Selecting a crystal from the crystals of space group Amm2 that contain sulfur by its minimum direct gap

The aim was to identify, among 8 crystals of space group Amm2 that contain sulfur, a crystal whose minimum direct gap is 2.039 eV to within 0.060 eV, with each candidate calculated in turn by HSE06@PBE in GPAW. The geometries were taken from earlier relaxations performed with r2SCAN.

The mean atomic mass of each candidate, which was already known, is listed in the following table.

```json
[
  {"candidate": "Mg3CdSeS3", "mean atomic mass (u)": 45.06},
  {"candidate": "Li5PS4Cl2", "mean atomic mass (u)": 22.07},
  {"candidate": "AlGaIn6S8", "mean atomic mass (u)": 65.13},
  {"candidate": "NaLiTa2S6", "mean atomic mass (u)": 58.42},
  {"candidate": "Zn3CdSeS3", "mean atomic mass (u)": 60.46},
  {"candidate": "Zr3HfS8", "mean atomic mass (u)": 59.05},
  {"candidate": "Cd4TeSeS2", "mean atomic mass (u)": 90.04},
  {"candidate": "MgZn2CdS4", "mean atomic mass (u)": 49.46}
]
```

Earlier results for crystals of space group Amm2 that contain sulfur show that those with a higher mean atomic mass mostly have a smaller minimum direct gap. This guides the choice among the candidates.

For the first candidate, Mg3CdSeS3, the calculation gives 2.874 eV. The value lies above the target, and the next candidate, Zn3CdSeS3, has a higher mean atomic mass of 60.46 u. It yields 2.043 eV. This crystal is therefore the one that was looked for, and the search ends after two runs.